## Biaxial strain in its plane required for a given mean nearest-neighbour distance in CdSnTeSe (single layer)

For CdSnTeSe (single layer), the biaxial strain in its plane is varied until the mean nearest-neighbour distance comes to 2.7609 Å within 0.0010 Å. Method: r2SCAN, program: VASP. The available settings are limited to -1, 0, +1 and +2 %.

Starting at 0 %, a value of 2.7687 Å is found. Because stretching a crystal usually moves its atoms apart, and the value obtained so far is too high, the search was moved to -1 %. This run gave 2.7608 Å. This is within the tolerance, and the search ends. Interpolation between the runs puts the exact value of 2.7609 Å at about -0.99 %.